At which pressure does the density of MgTiO3 (R-3c) come to 4.04 g/cm³, within 0.01 g/cm³? We answer this with calculations using PBEsol in VASP. Calculations were possible only at 0, 3, 6 and 12 GPa.

The search begins at 0 GPa, with a result of 3.92 g/cm³. The value so far is too low. Since pressure raises the density, the next setting should lie on the side that corrects this, so we try 3 GPa, which gives 3.98 g/cm³. Going by a straight line through the last two runs, the target lies at about 6.0 GPa. So the next run is at 6 GPa, the nearest possible setting, which gives 4.03 g/cm³. Since the result now agrees with the target within the tolerance, no further runs are needed.